The band gap of Si4Ge3Sn (Pmm2) as a function of biaxial strain in the (010) plane, and where it meets the target

To see at which biaxial strain in the (010) plane Si4Ge3Sn (Pmm2) attains a band gap of 0.40 eV, within 0.06 eV, we run a sequence of calculations with r2SCAN in GPAW. It is worth stating the constraint explicitly: the only settings available for runs are 0, +1.5, +3 and +4.5 %.

The first calculation is done at +1.5 %. It gives 0.53 eV. We are too high, but one run does not show which direction lowers the value. A second run at +4.5 % gives 0.00 eV. The target is enclosed by the runs at +1.5 % and +4.5 %. A run at +3 %, between the two, gives 0.25 eV. Between the neighbouring settings +1.5 % and +3 % the result passes the target of 0.40 eV, yet neither run falls within the tolerance. The best we have is +1.5 %, which gives 0.53 eV. If we interpolate linearly, the target corresponds to about +2.2 %.